Here we search for the pressure that brings the lattice parameter b of GeSb2Te2Se2 (Imm2) to 5.9933 Å within 0.0040 Å, using SevenNet-l3i5 in SevenNet 0.13.0. Our choice is restricted to 0, 0.5, 1 and 2 GPa, because these are the only settings at which a run can be done.

Our first calculation is at 0.5 GPa. It gives 5.9807 Å. So far the result is too low. We know that pressure usually shortens the lattice parameters, and this tells us which side to move to. The next setting is 0 GPa, and it gives 6.0028 Å. Here the search ends without a match. The results for 0 GPa and 0.5 GPa lie on either side of 5.9933 Å, and both are outside the tolerance. The better of the two is 0 GPa, at 6.0028 Å. Linear interpolation puts the target at about 0.21 GPa.